Worked exercise: using r2SCAN in VASP, determine the biaxial strain in the (100) plane for which the volume per atom of Ti2VCrC4 (C2/m) equals 9.18 Å³ to within 0.02 Å³. It should be borne in mind that the computations are limited to -1.6, -0.8, 0, +0.8 and +1.6 %.

Starting at 0 %, the result is 9.33 Å³. It is known that stretching a crystal usually gives it more volume. With the present result too high, that points us towards −1.6 %, and the calculation there gives 9.12 Å³.

A linear estimate from the last two runs puts the target at roughly −1.14 %. The nearest setting we can use is −0.8 %, and there the result is 9.22 Å³. The search therefore ends without a setting that satisfies the tolerance. Settings −1.6 % and −0.8 % are neighbours and their results bracket 9.18 Å³, yet both miss it by too much. The best we can offer is −0.8 %, with 9.22 Å³, and a linear estimate puts the target at about −1.12 %.